At which strain along [001] under uniaxial stress does the Fermi velocity of WMo3 (P2/m) come to 6.99 ×10⁵ m/s, within 0.01 ×10⁵ m/s? Runs with PBEsol in PySCF were made to find out. Before these calculations, the structures had been relaxed with r2SCAN. No runs were possible between or beyond the listed settings, which were -0.75, 0, +0.75 and +1.5 %.

The run at 0 % came first and gave 7.11 ×10⁵ m/s. The result exceeded the target, but a single run gave no direction. A second run at +0.75 % gave 7.06 ×10⁵ m/s. A straight line through the last two runs reached the target at about +1.80 %. The nearest setting available, +1.5 %, gave 7.00 ×10⁵ m/s. This was within the tolerance, and the search ended after three runs.